The task is to find the biaxial strain in the (0001) plane that gives CoNi2Si6 (P-3m1) a volume per atom of 12.85 Å³ within 0.03 Å³. Each run is a PET-OMat-S calculation in UPET. Calculations can only be done at -4.5, -3, -1.5 and 0 %.

The first run, at 0 %, gives 13.05 Å³. So far the value is too high. The next setting follows from the fact that stretching a crystal usually gives it more volume, which points to −3 %. Its result is 12.68 Å³. The straight line through the two most recent points crosses the target at about −1.6 %. Running at −1.5 %, the nearest option, gives 12.86 Å³. With this result inside the tolerance, the search is complete after three runs.

The runs from the description above, listed in the order they were done:

```
strain (%)  volume per atom (Å³)
0                          13.05
−3                         12.68
−1.5                       12.86
```